### Finding the share of Cu replaced by Al that gives ScCu (CsCl type) a target density of states near the Fermi level

Using PW91 in VASP 6.6.1, we looked for the share of Cu replaced by Al at which the density of states near the Fermi level of ScCu (CsCl type) equals 0.82 states/eV per atom to within 0.01 states/eV per atom. Structure relaxation was done separately with PBE before the calculations shown here. The calculations can only be carried out at 0, 25, 50, 75 and 100 %, so the answer has to come from among these settings.

The search begins at 0 %, where the value is 0.85 states/eV per atom. The first run used the setting at the very end of the range, and its result came out too high. That leaves only the settings on one side of it, so the next run used 50 %, which gave 0.82 states/eV per atom. The result is within the tolerance, which completes the search after two runs.